The aim here is to find the pressure at which LiZnAs (half-Heusler) has a change in volume per atom of −4.4 %, to within 0.3 %, using r2SCAN in VASP. Runs can be carried out at 1.5, 3, 4.5 and 6 GPa but not in between or beyond these settings.

Our first run is at 6 GPa and gives −8.0 %. With the first run already at an end of the range and its value too low, there was just one direction left to go. Moving that way to 4.5 GPa gave −6.3 %. A straight line through the last two runs reaches the target at about 2.8 GPa. The nearest available setting is 3 GPa, which gives −4.4 %. This meets the tolerance, and the search ends here, having taken three runs in total.